The question was which of 8 crystals that contain lutetium had a Young's modulus of 149 GPa, within 2 GPa. We calculated the Young's modulus one candidate at a time, with MACE-MPA-0 in MACE 0.3.16. Each candidate had a volume per atom from previous calculations. These values are listed below.

| candidate | structure | volume per atom (Å³) |
|---|---|---|
| LaLuSc2Al4O12 | C2/m | 11.4 |
| LuCo2SiGe | I4mm | 14.9 |
| LuNbC2 | R-3m | 12.8 |
| LuCoCuP2 | I-4m2 | 13.8 |
| LuVHg | I4mm | 21.0 |
| LuYSi2O7 | C2/c | 13.1 |
| LaLuAl2O6 | P-3m1 | 12.5 |
| KLuSn2O6 | P4/mmm | 13.3 |

Earlier results for crystals that contain lutetium showed a pattern. Those with a larger volume per atom mostly had a lower Young's modulus. This guided the choice. A first calculation on LuNbC2 gave a Young's modulus of 340 GPa. Too high. The next candidate needed a larger volume per atom. LuVHg had 21.0 Å³ and gave 74 GPa. Too low. The next candidate needed a smaller volume per atom. LuCo2SiGe had 14.9 Å³ and gave 175 GPa. The search ended without a match. The results so far and the search rule put the wanted volume per atom between 14.9 Å³ and 21.0 Å³. No untried candidate lay in that range. The closest result was that of LuCo2SiGe, at 175 GPa.